## Pressure needed for YH2F (P4/mmm) to reach a target lattice parameter a

Calculations with PBE in Quantum ESPRESSO were run to find the pressure that brought the lattice parameter a of YH2F (P4/mmm) to 4.156 Å within 0.010 Å. No runs could be made outside the settings 0, 1.5, 3 and 6 GPa.

The first run, at 0 GPa, gave 4.268 Å.
It was known that pressure usually shortens the lattice parameters. As the current value was too high, the search moved to 1.5 GPa, which gave 4.209 Å.
A linear estimate from the last two results put the target at about 2.8 GPa. The run was made at 3 GPa, the closest setting, and gave 4.158 Å.
The result met the target of 4.156 Å within the tolerance, so no further runs were made.